### Search over biaxial strain in the (100) plane for a chosen mean nearest-neighbour distance in WMo (Cmme)

Runs with CHGNet 0.3.0 in the chgnet package are used to find the biaxial strain in the (100) plane at which WMo (Cmme) has a mean nearest-neighbour distance of 2.7505 Å, to within 0.0010 Å. Calculations are available only at the following settings: 0, +1, +2 and +3 %.

At 0 %, the first run yields 2.7418 Å. It is known that stretching a crystal usually moves its atoms apart. With the current value too low, the next run therefore uses +1 % and returns 2.7419 Å. The change was in the right direction but too small. Going on to +2 % gives 2.7481 Å. This is closer, but not yet close enough, so +3 % is tried next, further in the same direction. It gives 2.7537 Å. The target of 2.7505 Å is bracketed by the neighbouring settings +2 % and +3 %, but neither result lies within the tolerance. The closest is +2 %, which gives 2.7481 Å. A linear interpolation between the two results suggests that the target would be reached at around +2.4 %. No setting is therefore selected.